This problem asks for the biaxial strain in the (111) plane that brings the lattice thermal conductivity at 300 K of ZnSe (zinc blende) to 13.3 W/(m K), within 0.4 W/(m K). Each run is a PET-OMat-S calculation in UPET. Runs are possible at -1, 0, +1 and +2 %, and at no intermediate or other setting.

At 0 %, the first calculation yields 15.9 W/(m K). As the value exceeds the target and one point gives no direction, a second calculation is carried out at +1 %. It yields 14.2 W/(m K).

The last step was in the right direction but not large enough, and the next run, at +2 %, gives 12.2 W/(m K). Since +1 % and +2 % are adjacent settings whose results enclose the target of 13.3 W/(m K), and neither lies within the tolerance, no suitable setting exists. The best available is +1 %, giving 14.2 W/(m K). A linear estimate between the two results puts the target at about +1.4 %.